We look for the biaxial strain in the (111) plane at which YN (rock salt) has a volume per atom of 13.94 Å³, within 0.02 Å³, and run LDA calculations in SIESTA 5.4.2 to find it. A run is possible at -1.5, -1, -0.5 and 0 %, and at no setting in between or beyond.

We start at −1.5 % and obtain 13.74 Å³. So far the result is too low. Because stretching a crystal usually gives it more volume, the next run uses −1 % and obtains 13.85 Å³. A straight line through the last two runs reaches the target at about −0.59 %. The nearest available setting is −0.5 %, which gives 13.95 Å³. This value falls within the tolerance of the target, so the search ends here after three runs.